Calculations with SevenNet-0, run in SevenNet, can tell us at which share of Si replaced by Ge the density of Si (diamond) comes to 5.1 g/cm³, within a tolerance of 0.1 g/cm³. Only the following settings can be computed: 0, 25, 50, 87.5 and 100 %.

A first calculation at 50 % yields 3.8 g/cm³. The value is below the target, but from one run we cannot yet tell which way the setting should change. A second run at 100 % gives 5.1 g/cm³. This is close enough to the target of 5.1 g/cm³, so the search stops after two runs.